The task is to find a minimum direct gap of 1.2 eV, within 0.1 eV, among 12 crystals that contain arsenic. Candidates are calculated one at a time using HSE06@PBE in GPAW 26.7.0. All crystals entered the calculations in structures previously relaxed with PBEsol.

The known mean atomic mass of all candidates is listed in the following table.

| candidate | structure | mean atomic mass (u) |
|---|---|---|
| Al4SbAs3 | Pmm2 | 57 |
| AlGa2InAs4 | P-42m | 73 |
| MgSiAs2 | Pna2_1 | 51 |
| AlIn3As4 | P-4m2 | 84 |
| Li4AsH | I4_1/a | 17 |
| Al6SbAs3P2 | Cm | 48 |
| Al3SbAsP | Cm | 51 |
| K2GeAs2 | Ibam | 60 |
| Al5AsP4 | I-4 | 33 |
| Ga5InAs3P3 | Cm | 65 |
| B3BiSbAs | P3m1 | 73 |
| AlIn3As4 | Cm | 84 |

Among crystals that contain arsenic, a higher mean atomic mass has mostly gone with a smaller minimum direct gap in earlier results, and the search uses this as a guide.

The calculation for Al3SbAsP, the first candidate, yields a minimum direct gap of 1.5 eV. The result exceeds the target. We move to a higher mean atomic mass and take Ga5InAs3P3 (65 u), which yields 1.5 eV. This is too high, so the next candidate has a higher mean atomic mass: AlGa2InAs4, with 73 u. It gives 1.2 eV. With this, the crystal that was looked for is found.